### Search for a target density of states near the Fermi level among crystals with the zinc-blende structure

This section searches 14 crystals with the zinc-blende structure for one whose density of states near the Fermi level is 0.62 states/eV per atom, within 0.03 states/eV per atom. Each candidate is calculated separately with PBE in Elk. The mean atomic mass of each candidate is already known and is listed below.

```
candidate,mean atomic mass (u)
AgSe,93.42
FeSi,41.97
TaC,96.48
WC,97.93
AgS,69.97
PtGe,133.86
TiAs,61.39
PdGe,89.53
TaGe,126.79
PtSi,111.58
GaGe,71.18
GePb,139.91
NbC,52.46
RhGe,87.77
```

Previous results for crystals with the zinc-blende structure show mean atomic mass and density of states near the Fermi level varying in opposite directions in most cases, those with a higher mean atomic mass having a lower density of states near the Fermi level. This was used to direct the search.

PdGe is calculated first and gives 0.48 states/eV per atom. To raise the result, a candidate with a lower mean atomic mass is selected: GaGe (71.18 u), giving 0.62 states/eV per atom. This crystal is therefore the one sought.